This section searches 14 crystals that contain niobium for a formation energy of -1.281 eV/atom, within 0.100 eV/atom. Calculations are done individually with VASP 6.6.1, using PBEsol. Values of volume per atom for each candidate, from earlier calculations, are listed below.

```
candidate,volume per atom (Å³)
NbSO (Pmn2_1),15.402
Zr2Hf2NbC3N2 (Imm2),11.823
NbSi (Cmcm),15.110
Ta2Nb3 (R-3m),17.545
Hf5NbN6 (C2/m),11.193
NbSiP (P4/nmm),14.830
NbSb2PO10 (Pm),13.932
NbAlSiGeO8 (I-4m2),10.146
Nb4SiC3 (P6_3/mmc),12.315
NbPS4 (I-4),24.360
TaNbC2 (P321),11.919
ZrNbC (R3m),15.184
Ta2NbVO8 (Pm),11.330
HfNbW2Mo4 (P4/mmm),16.114
```

Earlier results for crystals that contain niobium show that those with a larger volume per atom mostly have a higher formation energy. This guides the choice of candidates.

Starting with ZrNbC, the result is -0.573 eV/atom. Since the value is above the target, Nb4SiC3 is chosen next for its smaller volume per atom of 12.315 Å³. It yields -0.651 eV/atom. The result exceeds the target. The next candidate has a smaller volume per atom: NbAlSiGeO8 (10.146 Å³), which gives -2.472 eV/atom. From a straight line through the two most recent results, the target lies at a volume per atom of about 11.565 Å³. The next run is therefore Ta2NbVO8 (volume per atom 11.330 Å³), giving -2.672 eV/atom. The result for Ta2NbVO8 moved away from the target, contrary to the rule of thumb, so the volume per atom is not the only factor. The search continues. Since the value is below the target, TaNbC2 is chosen next for its larger volume per atom of 11.919 Å³. It yields -0.129 eV/atom. Above target. Next is Zr2Hf2NbC3N2, with a smaller volume per atom (11.823 Å³). Result: -1.330 eV/atom. With this result the target of -1.281 eV/atom is met. This is the crystal sought.